## Choice of biaxial strain in the (0001) plane for a target Young's modulus in Si (P6_3/mmc)

At what biaxial strain in the (0001) plane does Si (P6_3/mmc) have a Young's modulus of 142.94 GPa, to within 0.50 GPa? I find out with calculations in Quantum ESPRESSO, using PBEsol. For this question I am restricted to runs at 0, +1, +2 and +3 %.

The first run, at 0 %, gives 149.90 GPa. The first run used a setting at one end of the available range, and its result was too high. Only the settings on one side of it are left, so I run +2 % next. It gives 143.22 GPa. The result falls inside the tolerance, and I stop the search at this point.